The share of Se replaced by Te required for the lattice parameter a of TiSeS (single layer) to reach 3.424 Å, within a tolerance of 0.006 Å, is located by a series of PBEsol runs in GPAW 26.7.0. The accessible settings were limited to 0, 25, 75 and 100 %, and no intermediate values were considered.

The first run, at 100 %, gives 3.477 Å.

The value from the first run at an extreme setting was found to be too high, which left settings on one side only. 25 % was taken next and gave 3.379 Å.

The target is estimated at roughly 59 % by a straight line through the last two points. The calculation is performed at the nearest available setting, 75 %, giving 3.428 Å.

The target of 3.424 Å is thus met within the tolerance, and no further runs were required.